Tuning the density of SnPb4Se5 (I4/mmm) by biaxial strain in the (001) plane

Which biaxial strain in the (001) plane gives SnPb4Se5 (I4/mmm) a density of 7.367 g/cm³, within 0.020 g/cm³? This is determined with SevenNet-l3i5 in SevenNet 0.13.0. Calculations can be run at -1.2, 0, +1.2 and +2.4 % only.

A first run at 0 % yields 7.512 g/cm³. The current value is too high. It is known that stretching a crystal usually lowers its density. The next setting is therefore +2.4 %, giving 7.216 g/cm³. By a straight line through the last two runs, the target lies near +1.2 %. At +1.2 %, the nearest available setting, the result is 7.363 g/cm³. This is within the tolerance. The search is complete after three runs.